To find a crystal among 12 crystals that contain lithium with a minimum direct gap of 3.45 eV (within 0.20 eV), I calculated candidates one at a time using PW91 in VASP. For the structures themselves, a prior relaxation with PBEsol was used. The table lists the known mean atomic mass for each candidate.

| candidate | mean atomic mass (u) |
|---|---|
| LiAlO2 (P4_12_12) | 16.5 |
| LiTaO3 (Cmcm) | 47.2 |
| KLiBi2O6 (R3) | 56.0 |
| LiTaO3 (R3c) | 47.2 |
| LiAlBr4 (Cmmm) | 58.9 |
| Li2NbSbO6 (R-3) | 32.5 |
| Na2Li3F5 (I4/mmm) | 16.2 |
| NaLiBi2O6 (R3) | 54.4 |
| LiC (Immm) | 9.5 |
| Li2TaNbO6 (R-3) | 38.4 |
| Cs2LiInCl6 (P4/mmm) | 60.0 |
| LiInTl2Cl6 (P4/mmm) | 74.3 |

For crystals that contain lithium, earlier results suggest that a higher mean atomic mass usually comes with a smaller minimum direct gap, so the choice follows that trend.

A first run on Na2Li3F5 yields 7.09 eV. To bring the value down, KLiBi2O6 is next, as its mean atomic mass is higher (56.0 u). The result is 0.36 eV. From a linear estimate, the target should be near a mean atomic mass of 37.7 u. Among the remaining crystals, Li2TaNbO6 (38.4 u) is closest and gives 3.02 eV. The last two results, joined by a straight line, reach the target at a mean atomic mass of about 35.6 u. So next is Li2NbSbO6, with 32.5 u, giving 3.36 eV. This crystal matches 3.45 eV within tolerance, which ends the search.